Using revTPSS in VASP, candidates from 14 crystals that contain zirconium are calculated one after the other until one has a formation energy within 0.090 eV/atom of -1.917 eV/atom.

The table below collects the mean nearest-neighbour distance of each candidate, known from previous calculations.

| candidate | mean nearest-neighbour distance (Å) |
|---|---|
| ZrTe (Pnma) | 2.869 |
| Li2ZrTeO6 (R3) | 1.961 |
| ZrSi3O8 (C2/m) | 1.813 |
| Zr3HfN4 (Pm-3m) | 2.283 |
| ZrOs (CsCl type) | 2.817 |
| BaZr2PbO6 (Amm2) | 2.190 |
| Ba2ZrPbO6 (Fm-3m) | 2.282 |
| Ba2ZrSnO6 (Fm-3m) | 2.259 |
| ZrTiPb2O6 (P4/mmm) | 2.156 |
| ZrHf3N4 (Pm-3m) | 2.265 |
| Sr2ZrTiO6 (P4/mmm) | 2.152 |
| ZrTiSiGe (Pmmm) | 2.711 |
| PbZrO3 (cubic perovskite) | 2.256 |
| ZrTe (rock salt) | 2.912 |

Guiding the choice: in earlier results for crystals that contain zirconium, those with a larger mean nearest-neighbour distance mostly had a higher formation energy.

The search starts with ZrTiPb2O6, whose formation energy comes out at -2.381 eV/atom. With the value too low, Zr3HfN4 comes next for its larger mean nearest-neighbour distance of 2.283 Å, and it gives -1.863 eV/atom. This is the crystal we were looking for, so the search stops here.